Finding the pressure for a target mean nearest-neighbour distance in GaSb (zinc blende)

At which pressure does the mean nearest-neighbour distance of GaSb (zinc blende) come to 2.5677 Å, within 0.0030 Å? This is answered with calculations in GPAW 26.7.0, using LDA. Runs can be carried out at 0, 1, 2, 3 and 4 GPa and at no other settings.

The search starts at 0 GPa. The result is 2.6185 Å. The last value was too high. It is known that pressure usually brings the atoms closer together. We therefore try 1 GPa. With this setting the result is 2.6042 Å. By a linear estimate, the target lies at about 3.6 GPa. We take the nearest available setting, 4 GPa. The result is 2.5664 Å. The result falls inside the tolerance. The search is complete.